Calculations with GFN1-xTB in tblite are used to locate the biaxial strain in the (0001) plane at which Si4PbC5 (R3m) has a mean nearest-neighbour distance of 1.9414 Å, within 0.0010 Å. Calculations are available only at -1.2, 0, +1.2 and +2.4 %.

A first calculation at 0 % yields 1.9441 Å. It is known that stretching a crystal usually moves its atoms apart. Given a result that is too high, the search continued with -1.2 %, which gave 1.9390 Å. No available setting meets the tolerance. The results for -1.2 % and 0 %, which are neighbours, bracket the target of 1.9414 Å without reaching it. Of the two, -1.2 % comes closest at 1.9390 Å. Linear interpolation places the target at about -0.6 %.